For GaP (zinc blende), the thickness of a film with (110) faces is varied until the calculated minimum direct gap equals 1.61 eV within 0.01 eV. All runs use PBEsol in Quantum ESPRESSO. Calculations are available only at the settings 3.9, 7.7, 11.6 and 15.4 Å.

A first calculation at 3.9 Å gives a value of 1.99 eV. First run: extreme setting, value too high. Only the settings on one side remain, so 11.6 Å comes next. Result: 1.64 eV.

The last step went in the right direction but not far enough, so the next run is made further on, at 15.4 Å. It gives 1.61 eV. Since this value is within the tolerance of the target value, no further runs are needed.